At what share of Al replaced by In does the band gap of AlN (rock salt) reach 2.66 eV, to within 0.20 eV? We answer this with calculations using r2SCAN+D3(BJ) in VASP. It should be borne in mind that the atomic positions and cell shapes come from a prior relaxation with PBEsol. Runs are available at 0, 25, 50, 75 and 100 % only, so the answer must be sought among these settings.

We begin at 0 % and obtain 5.47 eV. The opening run, at an extreme setting, gave too high a value. That leaves settings on a single side. Next is 50 %, with a result of 1.89 eV. Since the target falls between the values found at 0 % and 50 %, we try 25 %, which sits between them, and obtain 2.71 eV. This meets the target of 2.66 eV within the tolerance, and the search ends after three runs.

All of the calculations discussed so far are summarised below, in the order in which they were made.

<table>
<tr><th>share replaced (%)</th><th>band gap (eV)</th></tr>
<tr><td>0</td><td>5.47</td></tr>
<tr><td>50</td><td>1.89</td></tr>
<tr><td>25</td><td>2.71</td></tr>
</table>